Our aim was to identify, among 8 crystals that contain chlorine, a crystal with an effective electron mass of 0.24 mₑ to within 0.02 mₑ. Each candidate's effective electron mass was calculated in turn with PBEsol in VASP. The table below lists the band gap of the candidates, taken from calculations carried out earlier.

| candidate | structure | band gap (eV) |
|---|---|---|
| YBi2ClO4 | P4/mmm | 1.3 |
| Cs2GeCl6 | Fm-3m | 2.2 |
| Ag5I2Cl3 | Immm | 0.6 |
| Li2AgCl3 | Immm | 2.5 |
| Cs2InAgBr2Cl4 | I4/mmm | 0.4 |
| CsCuCl2 | Cmcm | 2.1 |
| Cs2TlBiCl6 | Fm-3m | 1.8 |
| RbGeCl3 | P2_1/m | 3.5 |

For crystals that contain chlorine, previous results indicate that the effective electron mass tends to be larger where the band gap is larger, and the choice of the next candidate followed this trend. The search opened with Cs2TlBiCl6, which gave 0.27 mₑ. That was higher than wanted, so the search continued with YBi2ClO4, which has a smaller band gap at 1.3 eV. Its result was 0.25 mₑ. With this result the sought crystal had been found, and no further candidates were examined.